### Searching among crystals that contain zinc for a chosen band gap

Using Quantum ESPRESSO 7.5 with revPBE+D3(BJ), we calculate the band gap of 11 crystals that contain zinc one at a time, until one reaches 1.460 eV within 0.100 eV. All structures had first been relaxed with PBE, and the calculations were then done on those structures.

Below, the candidates are listed with their mean atomic mass, which we know beforehand.

| candidate | structure | mean atomic mass (u) |
|---|---|---|
| Mg2Zn2HgTe5 | R3m | 101.8 |
| ZnCd3Te4 | Cm | 114.1 |
| Ca3ZnF8 | Cmmm | 28.1 |
| Zn4CdSe4S | R3m | 72.2 |
| ZnSe | wurtzite | 72.2 |
| MgZnTe2 | Cmmm | 86.2 |
| ZnCd3S4 | Cm | 66.4 |
| MgZnO2 | Cmmm | 30.4 |
| KNaZn2F6 | Fm-3m | 30.7 |
| MgZn2CdS4 | Pm | 49.5 |
| ZnCd3Se4 | Cm | 89.8 |

Earlier results for crystals that contain zinc show that those with a higher mean atomic mass mostly have a smaller band gap. We use this to guide the choice of candidates.

For KNaZn2F6, the first crystal we calculate, the band gap is 3.691 eV.

We are above the target, and a crystal with a higher mean atomic mass comes next: Zn4CdSe4S, at 72.2 u. Its result is 0.848 eV.

The last two results give a linear estimate. The target should lie at a mean atomic mass of about 63.3 u. Among those left, ZnCd3S4 is closest at 66.4 u. It yields 1.336 eV.

We are below the target, and a crystal with a lower mean atomic mass comes next: MgZn2CdS4, at 49.5 u. Its result is 2.037 eV.

So the search ends without a match. Taking the results so far together with the rule that guided the search, the crystal we want should have a mean atomic mass between 49.5 u and 66.4 u, yet none of the candidates we have not tried falls in that range. The closest we came was ZnCd3S4, at 1.336 eV.